## Biaxial strain in the (11-20) plane and the mean nearest-neighbour distance of CoNiPt (P3m1)

EAM calculations in LAMMPS 22 Jul 2025 locate the biaxial strain in the (11-20) plane that gives CoNiPt (P3m1) a mean nearest-neighbour distance of 2.524 Å, within 0.002 Å. The available runs cover -1.5, 0, +1.5 and +3 % and no settings in between.

We start at 0 % and obtain 2.517 Å.

The current result is too low, and stretching a crystal usually moves its atoms apart. The search therefore tries +3 % next and obtains 2.524 Å. That meets the target of 2.524 Å within the tolerance, and the search stops.